The aim here is to find the pressure at which LuNbO4 (P-4m2) has a band gap of 1.28 eV, give or take 0.01 eV, using calculations with PBE in SIESTA. The calculations can only be run at a fixed set of settings, however: 0, 5, 10, 15 and 20 GPa.

At 0 GPa, the starting point, the result is 1.35 eV. The search began at an extreme setting, and the result came out too high. That leaves settings on one side only. Trying 5 GPa next gives 1.28 eV. The result is within the tolerance, so the search finishes after two runs.